At which share of Te replaced by S does the lattice parameter c of AgInTe2 (I-42d) come to 12.480 Å, within 0.080 Å? This was answered with r2SCAN calculations in VASP 6.6.1. Runs were possible only at 0, 25, 50, 75 and 100 %.

At 100 %, the first run gave 11.332 Å. Since the opening run sat at the edge of the available settings and came out too low, only one direction was left to search. 50 % followed and returned 12.033 Å.

A straight line through the two latest runs gave about 18 % for the target, so the next run was at 25 %, the closest available. It gave 12.436 Å. The tolerance was met at this point, and the search for 12.480 Å was complete.

For reference, each run is listed below in order of execution.

```json
[
  {"share replaced (%)": 100, "c (Å)": 11.332},
  {"share replaced (%)": 50, "c (Å)": 12.033},
  {"share replaced (%)": 25, "c (Å)": 12.436}
]
```